## Determining the share of B replaced by Al needed for a given lattice parameter a of BN (zinc blende)

We wish to determine the share of B replaced by Al that brings the lattice parameter a of BN (zinc blende) to 4.204 Å, to within 0.040 Å. The calculations are made in Quantum ESPRESSO with PBEsol. It should be kept in mind that runs are possible at 0, 25, 75 and 100 % and at no other settings.

A first calculation is made at 25 %. The result is 3.820 Å. We are below the target, and from one result we cannot yet tell the direction. We therefore calculate at 0 % as well, with the result 3.607 Å.

If we draw a straight line through the last two runs, it meets the target at roughly 70 %. We therefore take the nearest available setting, 75 %, and obtain 4.197 Å. The result meets the target of 4.204 Å within the tolerance, and no further runs are needed.